Calculations with PBEsol in VASP 6.6.1 were used to find at which biaxial strain in the (001) plane the density of Ba2ZrTiO6 (Pmm2) came to 6.193 g/cm³, within 0.008 g/cm³. The runs were restricted to the following settings: -3, -2, -1 and 0 %.

At -2 %, the starting point, the result was 6.243 g/cm³.

It was known that stretching a crystal usually lowers its density. As the value was too high, -1 % was chosen next, and it gave 6.188 g/cm³.

This met the tolerance, and the search stopped after two runs.

Interpolation between the runs placed the exact value of 6.193 g/cm³ at roughly -1.09 %.